There are 13 crystals that contain caesium to choose from. The aim is a band gap of 2.265 eV, within 0.200 eV. Candidates are calculated one after the other with WC in FLEUR. Before these calculations, all structures were relaxed with PBEsol. We already know the mean atomic mass of all candidates. It is listed below.

```
candidate           mean atomic mass (u)
Cs2SnI6 (Fm-3m)                    127.3
CsNdTe2 (R-3m)                     133.1
Cs2RbI3 (I4/mmm)                   122.0
CsK3F4 (Pm-3m)                      40.8
CsNaF2 (R-3m)                       48.5
Cs3KF4 (Pm-3m)                      64.2
Cs4HF3 (Pm-3m)                      73.7
Cs2InAgBr6 (Fm-3m)                  96.8
Cs2RbCl3 (P-3m1)                    76.3
Cs3TlCl6 (Fm-3m)                    81.6
Cs2HF (P4/mmm)                      71.5
Cs6Br4O (R-3c)                     103.0
CsRe2P2 (I4/mmm)                   113.5
```

For crystals that contain caesium, earlier results indicate that the mean atomic mass and the band gap tend to move in opposite directions. This informs which candidate to try.

1. The search starts with CsNdTe2, which gives 0.000 eV.
2. Too low. We move to a lower mean atomic mass and select Cs6Br4O, with 103.0 u. There the value is 2.117 eV.

With this result the target is met. The search ends here.